Among 11 films with (0001) faces, which one reaches an ionisation energy of 4.889 eV, to within 0.200 eV? Candidates are calculated one by one with PBEsol in SIESTA. Earlier calculations already give the band gap for every candidate. These values are collected in the following table.

| candidate | crystal structure | film | band gap (eV) |
|---|---|---|---|
| Li2AgP(0001) | P6_3/mmc | 3.8 Å | 0.2 |
| Ge3N4(0001) | P6_3/m | 7.7 Å | 0.8 |
| Ge15P2N18(0001) | – | 8 Å, P at the surface | 0.9 |
| CaMg2Bi2(0001) | P-3m1 | 22.8 Å | 0.6 |
| GaInO3(0001) | R-3 | 9.4 Å | 1.9 |
| In2O3(0001) | R-3c | 9.8 Å | 1.5 |
| LaCl3(0001) | P6_3/m | 8.8 Å | 3.8 |
| Ge15Sb2N18(0001) | – | 8 Å, Sb at the surface | 0.7 |
| GeO2(0001) | P3_121 | 17.1 Å | 2.9 |
| Ge15As2N18(0001) | – | 8 Å, As at the surface | 0.8 |
| SiO2(0001) | P3_221 | 9.1 Å | 3.8 |

The choice is guided by earlier results for films with (0001) faces. In these, crystals with a larger band gap mostly also have a higher ionisation energy.

LaCl3(0001) is calculated first and gives 6.828 eV. Too high, so I pick GeO2(0001), whose band gap is smaller at 2.9 eV. Its result is 8.180 eV. The result for GeO2(0001) moved away from the target, against the rule of thumb, so band gap is not all that matters. The search continues. Since the value is too high, a smaller band gap is needed. Ge3N4(0001) has 0.8 eV and gives 5.783 eV. The result is above the target. I turn to a crystal with a smaller band gap, Li2AgP(0001) (0.2 eV), which gives 1.685 eV. A straight line through the last two results puts the target at a band gap of about 0.7 eV. Of those left, Ge15Sb2N18(0001) comes nearest (0.7 eV). It gives 5.016 eV. This is the crystal that was looked for, so the search ends here.